Runs with rigid-ion Morse in LAMMPS search for the biaxial strain in the (001) plane that brings the volume per atom of Mg2Zn3O5 (Imm2) to 11.659 Å³, within 0.020 Å³. Runs are possible only at -4.5, -3, -1.5 and 0 %.

The first run, at 0 %, gives 11.839 Å³. Current value: too high. It is known that stretching a crystal usually gives it more volume. Accordingly, −1.5 % comes next and gives 11.761 Å³. By a linear estimate, the target lies near −3.5 %. The next run uses the nearest setting, −3 %, and returns 11.655 Å³. With 11.655 Å³, the run at −3 % meets the target. This took three runs in all.